# Selecting among crystals of space group Cm by volume per atom

One candidate at a time, vdW-DF-C09 calculations in SIESTA give the volume per atom of 10 crystals of space group Cm, until one reaches 28.653 Å³ within 0.700 Å³.

Already known for every candidate is the mean atomic mass, listed here:

```
candidate,mean atomic mass (u)
Si2Ge2SnPb,87.89
Ga7InAs3P5,61.41
LaTi2SbO6,45.24
ZnCd2HgTe4,125.15
GaB3PN3,21.89
TiWN,81.90
HfWN,125.45
ZrWN,96.36
In4BP5,62.50
GaInSbAs,95.31
```

In crystals of space group Cm, the volume per atom is mostly larger when the mean atomic mass is higher, as earlier results show. The search uses this trend to pick candidates.

1. The search starts with GaB3PN3, which gives 11.107 Å³.
2. Since the value is below the target, a crystal with a higher mean atomic mass is chosen next. This is GaInSbAs, at 95.31 u, and it gives 28.998 Å³.

This crystal meets the target of 28.653 Å³, found after two runs.